# The lattice parameter a of crystals with the cubic Laves structure that contain zirconium: a screening

Among 12 crystals with the cubic Laves structure that contain zirconium, we look for one that reaches a lattice parameter a of 8.499 Å, within 0.040 Å, calculating each candidate with PBE in VASP 6.6.1. The known mean atomic mass of all candidates appears in the following table.

| candidate | mean atomic mass (u) |
|---|---|
| Zr2Ta | 121.13 |
| Zr2Nb | 91.78 |
| Zr2Ge | 85.03 |
| Zr2Mo | 92.80 |
| Zr2Ti | 76.77 |
| ZrMo2 | 94.37 |
| ZrIr2 | 158.55 |
| ZrHf2 | 149.40 |
| Na2Zr | 45.73 |
| KZr2 | 73.85 |
| YZr2 | 90.45 |
| ZrTa2 | 151.04 |

Earlier results for crystals with the cubic Laves structure that contain zirconium show that those with a higher mean atomic mass mostly have a smaller lattice parameter a, and this guides the choice of the next candidate.

1. The first candidate, ZrHf2, gives 8.229 Å.
2. This is too low, so the next candidate has a lower mean atomic mass: Zr2Ta, with 121.13 u. It gives 7.991 Å.
3. With Zr2Ta, the result departs from the target despite the rule of thumb, so the mean atomic mass alone does not settle it. Since the value is too low, we choose Zr2Ti, with a lower mean atomic mass of 76.77 u. The calculation gives 8.094 Å.
4. Too low, so we pick a crystal with a lower mean atomic mass, namely Na2Zr at 45.73 u. It yields 8.506 Å.

This crystal is therefore the one the search looks for.